For TaNbC2 (P4/mmm) we ask which thickness of a film with (110) faces gives a work function of 3.59 eV within 0.01 eV. The answer comes from a series of PBE calculations carried out in CP2K. Keep in mind that runs are possible only at 4.4, 6.7, 8.9 and 11.1 Å.

At 11.1 Å, the starting point, the result is 3.72 eV. With the first run at one end of the range giving too high a value, the search can only continue toward the other end. The next step is 8.9 Å, which yields 3.62 eV.

The last step went the right way but not far enough, so we go further, to 6.7 Å. This gives 3.59 eV. With this, we are within the tolerance of the target, and no further runs are needed.